To identify which of 11 point defects in crystals that contain gallium had a change in volume per atom of 1.817 % within 0.100 %, the candidates were calculated individually with r2SCAN+rVV10 in the unnamed plane-wave code. Values of the distance to the site's neighbours for each candidate were available from earlier calculations and are listed in the following table.

| candidate | crystal structure | defect | mean distance to neighbours (Å) |
|---|---|---|---|
| Ga3B4P7 | I-4m2 | 6.67% Ge | 2.295 |
| Zn2GaCuS4 | I-42m | Al-doped, cell of 32 atoms | 2.282 |
| Ti3Ga | P6_3/mmc | In-doped, cell of 24 atoms | 2.885 |
| Ga2Se3 | I4_1md | Cl-doped, cell of 40 atoms | 2.539 |
| Ga3InN4 | P6_3mc | Al-doped, cell of 32 atoms | 1.906 |
| GaFe3 | Fm-3m | 25% Sn | 2.594 |
| ZnAlGaO4 | Imma | Li-doped, cell of 28 atoms | 1.958 |
| SrAlGaS4 | P4/nbm | Sn-doped, cell of 28 atoms | 2.540 |
| Ga2In2Se3S | P3m1 | Zn-doped, cell of 32 atoms | 2.494 |
| Ca2Ga2O5 | Ima2 | Al-doped, cell of 36 atoms | 1.931 |
| TaGaCd2P4 | Pmm2 | Si-doped, cell of 32 atoms | 2.594 |

For point defects in crystals that contain gallium, previous results indicated that the distance to the site's neighbours and the change in volume per atom mostly rose together, those with a larger distance to the site's neighbours having a larger change in volume per atom. This informed the selection. Si-doped TaGaCd2P4 was calculated first, and its change in volume per atom was found to be -0.073 %. As the value fell short of the target, the next candidate was In-doped Ti3Ga, whose distance to the site's neighbours was larger at 2.885 Å. The result was 1.878 %. With this result the search was complete, as the crystal met the target.